Screening of films with (110) faces for a target maximum atomic spin moment

Among 9 films with (110) faces, a crystal with a maximum atomic spin moment of 3.88 μB within 0.08 μB is sought. The maximum atomic spin moment is calculated for one candidate at a time, with PBE in GPAW 26.7.0. Listed below is the mean nearest-neighbour distance of every candidate, as known from earlier calculations.

| candidate | crystal structure | film | mean nearest-neighbour distance (Å) |
|---|---|---|---|
| Sc2Mn3Pt5Sb5(110) | – | 11 Å, Sc at the surface | 2.66 |
| MnNiSb(110) | half-Heusler | 6.3 Å | 2.50 |
| Co(110) | fcc | 5.0 Å | 2.40 |
| VNiSi(110) | half-Heusler | 7.8 Å | 2.32 |
| MnZnPd2(110) | Pmmm | 4.5 Å | 2.62 |
| Fe2Co(110) | Cmme | 5.8 Å | 2.39 |
| CrS2(110) | I-42d | 7.2 Å | 2.21 |
| CoCu2Ag(110) | P4/mmm | 7.6 Å | 2.50 |
| MnGa(110) | P4/mmm | 5.8 Å | 2.66 |

A trend is known from earlier results for films with (110) faces: a larger mean nearest-neighbour distance mostly goes with a larger maximum atomic spin moment. It is applied here to guide the choice.

The first candidate is CoCu2Ag(110), with a calculated maximum atomic spin moment of 1.74 μB. A larger mean nearest-neighbour distance is sought because the last value is too low. The candidate Sc2Mn3Pt5Sb5(110) (2.66 Å) is taken and gives 3.84 μB. The crystal sought is thereby found, and no further candidates are examined.